# Finding the strain along [100] under uniaxial stress that sets the mean nearest-neighbour distance of TiNbVN3 (Imm2)

This search finds the strain along [100] under uniaxial stress for which the mean nearest-neighbour distance of TiNbVN3 (Imm2) equals 2.083 Å within 0.001 Å. Calculations: SevenNet-l3i5, SevenNet 0.13.0. Calculations exist for -1.5, 0, +1.5 and +3 % and for no other settings.

Starting at 0 % yields 2.079 Å.

Because stretching a crystal usually moves its atoms apart, a result that is too low calls for a move toward +1.5 %. That run gives 2.084 Å.

The value is close enough. The search ends after two runs.

Exactly 2.083 Å would need about +1.20 %, by interpolation between runs.